The question is which thickness of a film with (100) faces gives TaWSi4 (C2/m) a mean nearest-neighbour distance of 2.54 Å, within 0.01 Å. It is answered by calculations with PBE, carried out in GPAW. Calculations are available only at the following settings: 4, 8, 12 and 16 Å.

At 8 Å, the first run yields 2.58 Å. The value is too high. As a single run gives no direction, a second is made at 4 Å, giving 2.55 Å. As this falls within the tolerance, the search is complete.